The aim was to find the biaxial strain in the (001) plane at which the strain normal to the plane of Si3N4 (Fd-3m) reached −1.04 %, within 0.10 %. This was determined by calculations with r2SCAN in VASP. The calculations were restricted to -1.5, -0.75, +0.75 and +1.5 %, and no other settings were available.

The first run, at +0.75 %, gave −0.53 %. The current value was too high, and because a crystal that is stretched in a plane usually gets thinner across it, the search turned to the side this implied. At +1.5 % the result was −1.05 %. This met the target of −1.04 % within the tolerance, and no further runs were made.